**Search over biaxial strain in the (001) plane for a given maximum zone-centre phonon frequency without LO shift in BaTiO3 (cubic perovskite)**

PBE calculations in VASP are used to find at which biaxial strain in the (001) plane the maximum zone-centre phonon frequency without LO shift of BaTiO3 (cubic perovskite) equals 463 cm⁻¹, within 1 cm⁻¹. Calculations can be carried out only at the following settings: -2, -1, 0, +1 and +2 %.

At −2 %, the first run gives 475 cm⁻¹. With the first run at the end of the available range and its result too high, all remaining candidates lie on one side. 0 % is tried next and gives 452 cm⁻¹. From a linear estimate through the last two runs, the target lies near −1.0 %. The run at −1 %, the closest available, gives 463 cm⁻¹. That result lies within the tolerance, so the search stops here after three runs.